We looked for a crystal among 10 crystals of two elements whose maximum zone-centre phonon frequency without LO shift is 156.51 cm⁻¹, within 7.00 cm⁻¹, calculating one candidate at a time using PBEsol in SIESTA. The mean nearest-neighbour distance of each candidate is known from earlier calculations and listed below.

```
candidate,structure,mean nearest-neighbour distance (Å)
GaSb,zinc blende,2.6626
TaW,Cmme,2.7323
CaC2,I4/mmm,1.7054
InS,I4/mcm,2.7076
LaTe,rock salt,3.2034
Pt2Si,I4/mmm,2.4663
NiCu4,R-3m,2.4846
PdTe2,CdI2 type,2.7217
AgRu,WC type,2.7051
KF,rock salt,2.6556
```

Earlier results for crystals of two elements show that those with a larger mean nearest-neighbour distance mostly have a lower maximum zone-centre phonon frequency without LO shift. This guides the choice of the next candidate.

1. First in line is NiCu4. Its maximum zone-centre phonon frequency without LO shift is 302.09 cm⁻¹.
2. The result lies above the target. We therefore moved to a larger mean nearest-neighbour distance and tried KF (2.6556 Å), which gives 190.58 cm⁻¹.
3. A straight line through the last two results puts the target at a mean nearest-neighbour distance of about 2.7078 Å. Of the crystals left, InS comes nearest (2.7076 Å), and it gives 330.24 cm⁻¹.
4. The result for InS moved away from the target, against the rule of thumb, so the mean nearest-neighbour distance is not all that matters. The search continues. Since the value is too high, the next candidate should have a larger mean nearest-neighbour distance. That is TaW, at 2.7323 Å, and it yields 201.69 cm⁻¹.
5. Since the value is too high, the next candidate should have a larger mean nearest-neighbour distance. That is LaTe, at 3.2034 Å, and it yields 156.36 cm⁻¹.

That matches the target of 156.51 cm⁻¹, and the search ends with this crystal.